Finding the right strain along [0001] under uniaxial stress for the band gap of Mo2TeSe3 (P3m1)

Our aim was to tune the strain along [0001] under uniaxial stress until the band gap of Mo2TeSe3 (P3m1) came within 0.009 eV of 0.800 eV. All runs were done in VASP with LAK. The geometries were relaxed first, using PBE+D3(BJ), and then kept fixed for these calculations. The calculations could be done at -1.5, -0.75, 0, +0.75 and +1.5 % only.

The first run, at +1.5 %, gives 0.843 eV. The value from the first run, at the extreme setting, was too high. With only one direction left to go, we moved on to +0.75 %. This run gave 0.801 eV. That does it. +0.75 % gives 0.801 eV, and we reached the target of 0.800 eV in two runs.